Finding the right pressure for the lattice parameter a of CoSn (P6/mmm)

For CoSn (P6/mmm), we want a lattice parameter a of 5.1142 Å (within 0.0090 Å) and ask which pressure gives it. Calculations with PBEsol in the unnamed code were used to find out. The calculations could be done at 0, 5, 10 and 20 GPa only.

The run at 0 GPa comes out at 5.2188 Å. Our current value is too high. From physics we expect that pressure usually shortens the lattice parameters. Following that, we chose 10 GPa, and it gave 5.1170 Å. This meets the target of 5.1142 Å within the tolerance, which ends the search.